The band gap of ZrHfSn2Se8 (C2) as a function of biaxial strain in the (010) plane, with a search for a target value

I look for the biaxial strain in the (010) plane at which the band gap of ZrHfSn2Se8 (C2) comes to 0.71 eV, within 0.01 eV, using PBEsol in GPAW with local orbitals. Runs were possible only at -3, -2, -1 and 0 %, so the answer is limited to these settings.

The run at 0 % comes first and gives 0.78 eV.

At the extreme setting used first, the computed value is too high. The remaining settings lie on a single side, and −1 % is taken next. It gives 0.74 eV.

A linear estimate gives about −1.8 %. The nearest setting to that is −2 %, where the result is 0.71 eV.

This is within the tolerance, so I stopped after three runs.